The target is a mean nearest-neighbour distance of 2.808 Å for CeS (rock salt), within 0.004 Å, and the setting to find is the thickness of a film with (110) faces. The runs used SevenNet-0 in SevenNet 0.13.0. The available settings for runs are 4, 10.1, 16.1 and 22.1 Å, and no others.

The first run, at 4 Å, gives 2.756 Å.

With the first run at the limit of the range giving a value that was too low, every remaining setting lies on one side of it. Next in line was 10.1 Å, which gave 2.807 Å. That is close enough to 2.808 Å, so no further runs are needed.